Using VASP and r2SCAN+D3(BJ), we search for the strain along [100] under uniaxial stress at which Ga3In2As3N2 (Imm2) reaches a volume per atom of 19.34 Å³ within 0.01 Å³. Calculations are available only at the following settings: -1, -0.5, 0, +0.5 and +1 %.

We begin at 0 % and obtain 19.27 Å³. So far the result is too low. We know that stretching a crystal usually gives it more volume. Following that, the next run uses +0.5 % and yields 19.31 Å³. Next, a straight line through the two latest points suggests about +0.88 %. The nearest available choice, +1 %, yields 19.34 Å³. That value lies close enough to the target of 19.34 Å³, and the search stops after three runs.